# Screening crystals of two elements for a wanted density of states near the Fermi level

Goal: among 11 crystals of two elements, find one whose density of states near the Fermi level is 0.347 states/eV per atom, allowing 0.010 states/eV per atom either way. We run PBE+D3 in GPAW for one candidate at a time. Before these calculations, all structures were relaxed with PBEsol.

The table below gives the mean atomic mass of each candidate, which is known beforehand.

```
candidate             mean atomic mass (u)
AlPb (C2/m)                          117.1
MgAu (CsCl type)                     110.6
Be2Ge (antifluorite)                  30.2
SnP3 (R-3m)                           52.9
LiCd (R-3m)                           59.7
NaIn (Pmmn)                           68.9
InPb (C2/m)                          161.0
Ag3Sn (Pmmn)                         110.6
LiPb (CsCl type)                     107.1
GaPb (C2/m)                          138.5
SiC (NiAs type)                       20.0
```

In earlier results for crystals of two elements, the crystals with a higher density of states near the Fermi level were mostly the ones with a higher mean atomic mass, so we use the mean atomic mass to guide the search.

First up is Be2Ge, with a density of states near the Fermi level of 0.079 states/eV per atom. The result is below the target, so we move to a higher mean atomic mass and try AlPb, at 117.1 u. It gives 0.439 states/eV per atom. A linear estimate based on the last two results lands at a mean atomic mass of about 94.9 u. The nearest remaining candidate, LiPb (107.1 u), gives 0.342 states/eV per atom. This is close enough to the target of 0.347 states/eV per atom, so the search ends with this crystal after three runs.